Which of 12 crystals that contain chlorine has a minimum direct gap of 4.16 eV, within 0.20 eV? We calculate the minimum direct gap one candidate at a time with PBE+D3 in CP2K 2026.2.

Known values of mean atomic mass for the candidates are as follows.

```
candidate            mean atomic mass (u)
MgCl2 (rutile)                      31.74
SnPbCl6 (R3)                        67.33
CaMgCl4 (C2/m)                      34.36
BiSbSe2Cl2 (P2_1/m)                 93.26
LaCuNCl (R3m)                       62.98
MgZnCl4 (C2/m)                      38.58
Bi4PClO4 (C2/m)                     96.63
CsRbIn2BrCl5 (Imm2)                 70.52
Li3ClO (Pm-3m)                      14.45
Cu3BiP2Cl2 (Fmm2)                   66.56
LiCl (CsCl type)                    21.20
Li2AuCl3 (P-3m1)                    52.87
```

The choice of the next candidate follows a trend seen in earlier results for crystals that contain chlorine: a higher mean atomic mass mostly accompanies a smaller minimum direct gap. We start with Li3ClO, which gives 5.14 eV. Too high: the next candidate needs a higher mean atomic mass. MgCl2, at 31.74 u, yields 4.16 eV. The search concludes with this crystal, which matches the target.